**Searching crystals that contain gallium for a chosen effective electron mass**

Among 13 crystals that contain gallium, we look for one with an effective electron mass of 0.170 mₑ, within 0.010 mₑ. We calculate candidates one by one with WC in SIESTA. The structures come from an earlier relaxation with PBEsol.

The next table collects the band gap for each candidate, as found in earlier calculations.

| candidate | structure | band gap (eV) |
|---|---|---|
| MgGa4CdO8 | R3m | 1.38 |
| Al2Ga3Sb3As2 | Imm2 | 0.33 |
| Ga5SbAs2P2 | Imm2 | 0.46 |
| Ga5As4P | R3m | 0.72 |
| GaInN2 | R-3m | 0.42 |
| Sc2GaN3 | I4/mmm | 0.33 |
| AlGaInN3 | Cm | 1.37 |
| MgScGaO4 | R3m | 3.20 |
| AlGaCu2O4 | P-3m1 | 1.39 |
| GaIn4P5 | R3m | 0.55 |
| Al2Ga2SbAs3 | Fmm2 | 0.67 |
| GaAlP2 | P3m1 | 1.40 |
| GaIn3P4 | P-43m | 0.92 |

Among crystals that contain gallium, a larger band gap mostly goes with a larger effective electron mass, according to earlier results. This guides our next pick. For GaIn4P5, our first candidate, the effective electron mass is 0.072 mₑ. The value is too low. Next comes GaIn3P4, whose band gap of 0.92 eV is larger, and it gives 0.070 mₑ. Contrary to the rule of thumb, GaIn3P4 takes us further from the target. Clearly, the band gap is not all that counts. Since the value lies below the target, we move to a larger band gap and take GaAlP2, at 1.40 eV. It yields 0.273 mₑ. Joining the last two results with a straight line, we expect the target near a band gap of 1.16 eV. The nearest candidate left is AlGaInN3, with 1.37 eV. It yields 0.163 mₑ. This is the crystal we are looking for, so the search stops here.